The question was at which biaxial strain in the (001) plane the maximum atomic spin moment of Fe2CoPd (P4/mmm) reached 2.720 μB, within 0.006 μB. I answered it with calculations using vdW-DF-cx in VASP. I used structures that had been relaxed beforehand with PBE. Only the settings -4.5, -3, -1.5 and 0 % were available for runs, so I could not check anything in between.

The starting point was 0 %, and the run there gave 2.846 μB. The result from the first run, made at an end setting, was too high. Because no setting existed past that end, the search could only continue in one direction, and −3 % gave 2.790 μB. Still not far enough, though the direction was right, so I continued to −4.5 %. That gave 2.717 μB. That was within the tolerance of the target, so the search stopped there. If one interpolates between the runs, 2.720 μB exactly would fall at about −4.44 %.

The runs described above, in the order they were made, were as follows:

```
strain (%)	max. spin moment of an atom (μB)
0	2.846
-3	2.790
-4.5	2.717
```